The target is a mean nearest-neighbour distance of 2.732 Å for LiAgBrCl (P4/mmm), within 0.003 Å. The setting to vary is biaxial strain in the (100) plane. Each run uses PBE in VASP 6.6.1. The settings at which a calculation may be performed are restricted to -2.4, -1.2, 0, +1.2 and +2.4 %.

The first run is at 0 %. It gives 2.797 Å. So far the result was too high. It is known that stretching a crystal usually moves its atoms apart. That pointed to -1.2 % as the next setting. The run gave 2.763 Å.

A linear estimate from the last two runs points to about -2.3 %. The run at -2.4 % is the nearest possible. Its value is 2.730 Å. The target is met within the tolerance. That ends the search after three runs.